## The density of V (bcc) as a function of pressure: locating the target

This part of the work searches over pressure for V (bcc) until its density matches 6.734 g/cm³ to within 0.040 g/cm³, using PET-OMAD-S calculations in UPET 0.3.1. Only 0, 5, 10 and 20 GPa are open to us as settings for the runs.

First up is the run at 0 GPa, which gives 6.536 g/cm³. Our current value is too low, and pressure raises the density. That tells us which side to search, so the next setting was 5 GPa, giving 6.732 g/cm³. We are now within the tolerance of the target, so no further runs are needed. In total the search took two runs.